Calculations with PET-MAD-S 1.6+D3(BJ) in UPET were used to find the biaxial strain in the (001) plane that brings the density of Sr2SeSO2 (Cc) to 4.125 g/cm³ within 0.010 g/cm³. Within this data set, the setting takes the values 0, +1, +2 and +3 % only.

The initial calculation at 0 % yields 4.153 g/cm³.

It is known that stretching a crystal usually lowers its density. As the value so far is too high, the next run used +2 % and yielded 4.051 g/cm³.

A linear estimate based on the last two runs gives about +0.5 %. Of the available settings, +1 % is closest. It yields 4.101 g/cm³.

Between the adjacent settings 0 % and +1 % the result passes the target of 4.125 g/cm³, but at neither setting is it within the tolerance. The best available setting is +1 % (4.101 g/cm³). Interpolating linearly gives approximately +0.5 %.